Targeting a given shear modulus within crystals that contain barium

Which of 11 crystals that contain barium has a shear modulus of 81.3 GPa within 3.0 GPa? To answer this, the shear modulus was calculated candidate by candidate using WC in SIESTA 5.4.2. Earlier calculations give the following values of the mean nearest-neighbour distance for the candidates.

```
candidate,structure,mean nearest-neighbour distance (Å)
BaIn3,Cu3Au type,3.4936
BaTi2SnO6,Amm2,2.0155
BaZrO3,cubic perovskite,2.2684
BaSrTiSnO6,F-43m,2.1473
BaNbO3,cubic perovskite,2.2119
BaLi2O2,I4_1/amd,1.9923
BaO,NiAs type,2.7155
Ba2ZrPbO6,P4/mmm,2.2719
BaSrHf2O6,Fm-3m,2.2354
BaAgBi,P6_3/mmc,3.1233
BaSrO2,P-6m2,2.6097
```

Earlier results for crystals that contain barium show that those with a larger mean nearest-neighbour distance mostly have a lower shear modulus. This trend guided the choice of candidates.

The first candidate is BaSrTiSnO6, with a shear modulus of 105.5 GPa.

The value lies above the target. BaSrO2, whose mean nearest-neighbour distance is larger at 2.6097 Å, was calculated next and gives 43.2 GPa.

From a straight line through the previous two results, the target corresponds to a mean nearest-neighbour distance of about 2.3269 Å. Ba2ZrPbO6, at 2.2719 Å, is nearest among those left. Its result is 83.1 GPa.

The result matches the target of 81.3 GPa within the tolerance, so this is the crystal sought.